Which crystal has a bulk modulus of 56.2 GPa, within 5.0 GPa? There are 12 crystals that contain calcium to choose from. We calculate the bulk modulus for one at a time, with SevenNet-l3i5 in SevenNet 0.13.0.

Start with what is known. Earlier calculations give the following volumes per atom for the candidates.

```
candidate            volume per atom (Å³)
Ca2Ir2SO5 (Cm)                       12.7
Ca2In2O5 (Pmm2)                      16.1
BaCa2F6 (P-3m1)                      16.1
Ca2In2O5 (I4/mmm)                    15.7
CaAl2 (cubic Laves)                  21.5
Ca2Nb2O7 (Cmc2_1)                    13.6
SrCaH4 (Pmn2_1)                      13.4
Sr2CaTa3O9 (P4/mmm)                  13.3
Ca3AsN (Pm-3m)                       21.7
Na3CaLaSe4 (P-43m)                   32.9
Ca2HfRuO6 (C2/m)                     12.5
Na4CaCS (P-6m2)                      21.6
```

Among crystals that contain calcium, a larger volume per atom mostly goes with a lower bulk modulus. This is known from earlier results, and it guides our choice.

The search begins with Ca2Nb2O7, which gives 100.2 GPa.

The value is above the target. The next candidate should have a larger volume per atom. We take BaCa2F6, whose volume per atom is 16.1 Å³. The result is 68.2 GPa.

The value exceeds the target. Next is CaAl2, with a larger volume per atom, namely 21.5 Å³. The calculation gives 57.9 GPa.

This matches the target of 56.2 GPa, so this crystal is the answer.